Here are 12 films with (010) faces that contain nitrogen. We want one whose ionisation energy comes to 4.804 eV, within 0.100 eV. Candidates are calculated one after another with LDA in CP2K 2026.2. Earlier calculations already give the mean nearest-neighbour distance of each candidate. The table below lists them.

| candidate | crystal structure | film | mean nearest-neighbour distance (Å) |
|---|---|---|---|
| Y2Al4Ga3N9(010) | – | 14 Å, Y at the surface | 1.920 |
| Al4Ga3In2N9(010) | – | 14 Å, In at the surface | 1.911 |
| Sc2InN3(010) | Immm | 9.1 Å | 2.194 |
| AlB2N3(010) | Cm | 5.3 Å | 1.511 |
| YSc2N3(010) | Immm | 4.6 Å | 2.133 |
| Sc2Al4Ga3N9(010) | – | 14 Å, Sc at the surface | 1.903 |
| Al2GaN3(010) | – | 14 Å, Al at the surface | 1.860 |
| AlGa2N3(010) | Immm | 4.2 Å | 2.033 |
| Ge2SnN4(010) | P2_1/m | 8.0 Å | 1.808 |
| CdSiN2(010) | Pna2_1 | 16.7 Å | 1.838 |
| NaNO2(010) | Imm2 | 5.4 Å | 1.508 |
| Ga3AsN2(010) | Cmc2_1 | 8.9 Å | 1.974 |

Earlier results for films with (010) faces that contain nitrogen show a pattern. Those with a larger mean nearest-neighbour distance mostly have a lower ionisation energy. That helps steer the search.

1. First up is Al2GaN3(010), with a result of 5.742 eV.
2. This is above the target. A candidate with a larger mean nearest-neighbour distance should help, and Ga3AsN2(010) has one, at 1.974 Å. Its result is 5.412 eV.
3. A linear estimate from the last two results points to a mean nearest-neighbour distance near 2.184 Å. The closest remaining candidate is Sc2InN3(010), with 2.194 Å. Its result is 4.437 eV.
4. Drawing a straight line through the last two results suggests a mean nearest-neighbour distance of about 2.111 Å. Next is YSc2N3(010), which comes nearest with 2.133 Å. It returns 3.382 eV.
5. Against expectation, the result for YSc2N3(010) drifts away from the target. So the mean nearest-neighbour distance is only part of the picture. The search carries on. Since the result is too low, AlGa2N3(010) comes next. Its mean nearest-neighbour distance of 2.033 Å is smaller. The calculation gives 4.820 eV.

This crystal is the one the search was looking for.